Goal: find the biaxial strain in its plane at which HfTeS (single layer) has a maximum zone-centre phonon frequency without LO shift of 270.49 cm⁻¹ within 0.70 cm⁻¹, using PBE calculations in GPAW. Sampling is restricted to 0, +0.5, +1 and +2 %, with nothing in between.

With 0 % as the starting point, the value is 283.82 cm⁻¹. Starting from an extreme setting gave a value that was too high. That leaves settings on one side only, and +1 % comes next, with a result of 277.07 cm⁻¹.

Drawing a straight line through the last two points puts the target near +1.97 %, so +2 % comes next and gives 270.52 cm⁻¹. The target of 270.49 cm⁻¹ is met within the tolerance, and the search is complete after three runs.

For reference, every run from the steps above is collected here, in order.

| strain (%) | max. phonon at Γ, no LO shift (cm⁻¹) |
|---|---|
| 0 | 283.82 |
| 1 | 277.07 |
| 2 | 270.52 |